### Tuning the density of states near the Fermi level of ZnPt3 (Cu3Au type) by varying the thickness of a film with (111) faces

For ZnPt3 (Cu3Au type), find the thickness of a film with (111) faces that gives a density of states near the Fermi level of 0.877 states/eV per atom, within 0.009 states/eV per atom. Method PBEsol, program Quantum ESPRESSO. Settings other than 4.5, 6.7, 8.9 and 11.2 Å cannot be run.

Beginning at 8.9 Å: 0.957 states/eV per atom.

Above target, direction unknown. Second run at 11.2 Å: 0.879 states/eV per atom. That meets the target of 0.877 states/eV per atom within tolerance after two runs. Search complete.